Our aim is a heat capacity at 300 K of 16.87 J/(K·mol of atoms) for YB2 (P6/mmm), within 0.05 J/(K·mol of atoms), by choosing the share of Y replaced by Zr. We find the right setting through PET-OMAD-S calculations done with UPET 0.3.1. Only the following settings can be computed: 0, 25, 50, 75 and 100 %.

A first run at 25 % gives a value of 17.65 J/(K·mol of atoms).
The result exceeds the target, and we do not yet know which way to go. So we try 50 %, where the value is 17.11 J/(K·mol of atoms).
Since the last step went the right way without going far enough, we take 75 %, further along. It yields 16.89 J/(K·mol of atoms).
With this, the target of 16.87 J/(K·mol of atoms) is met within the tolerance, and we stop.

All runs described above are summarised in the next table, in the order in which they were made.

| share replaced (%) | isobaric heat capacity at 300 K (J/(K·mol of atoms)) |
|---|---|
| 25 | 17.65 |
| 50 | 17.11 |
| 75 | 16.89 |